**Target surface energy: a search across films that contain lithium**

I looked for a crystal among 12 films that contain lithium with a surface energy of 0.89 J/m², within 0.05 J/m², calculating the surface energy for one candidate at a time with r2SCAN in VASP 6.6.1.

Earlier calculations provide the mean nearest-neighbour distance for each candidate, as listed in the following table.

| candidate | crystal structure | film | mean nearest-neighbour distance (Å) |
|---|---|---|---|
| LiCl(110) | rock salt | 3.6 Å | 2.29 |
| LiMgPdSn(110) | F-43m | 6.8 Å | 2.71 |
| LiGaO2(010) | Pna2_1 | 9.6 Å | 1.84 |
| LiInSi2O6(001) | C2/c | 5.1 Å | 1.68 |
| LiInO2(110) | I4_1/amd | 4.6 Å | 2.02 |
| LiRh2As(110) | Heusler | 6.2 Å | 2.49 |
| LiSi2N3(110) | Cmc2_1 | 4.6 Å | 1.72 |
| LiInSe2(010) | Pna2_1 | 8.4 Å | 2.52 |
| CaLi2SiO4(100) | I-42m | 10.1 Å | 1.79 |
| Li2GePbS4(100) | I-42m | 9.7 Å | 2.37 |
| Ba2Li2CS(11-20) | P-6m2 | 6.2 Å | 2.34 |
| CaLiN(010) | Pnma | 3.6 Å | 2.03 |

In earlier results for films that contain lithium, the ones whose mean nearest-neighbour distance is larger mostly have a surface energy that is lower. This trend, which I apply only within films that contain lithium, guided the choice. Starting with LiGaO2(010), I obtain 1.48 J/m². Since the result exceeds the target, the next candidate has a larger mean nearest-neighbour distance. I took LiCl(110) (2.29 Å) and obtained 0.30 J/m². From a linear estimate based on the last two results, the target corresponds to a mean nearest-neighbour distance near 2.06 Å. The closest remaining candidate is CaLiN(010), with 2.03 Å. Its result is 0.90 J/m². The search therefore ends here, with this crystal as the one sought.